**Finding the share of Al replaced by Ga at which Al5InAs5P (Cm) reaches a target maximum zone-centre vibration frequency**

The question: at which share of Al replaced by Ga does the maximum zone-centre vibration frequency of Al5InAs5P (Cm) reach 388 cm⁻¹, within 1 cm⁻¹? We answer it with GFN1-xTB calculations in tblite. Only 0, 40, 60, 80 and 100 % can be used as settings.

At 0 %, the first run gives 402 cm⁻¹.

The first run used the setting at one end of the range, and its value came out too high. Only settings on one side remain, so 60 % is next. It gives 388 cm⁻¹.

The tolerance is met, and no further run is needed.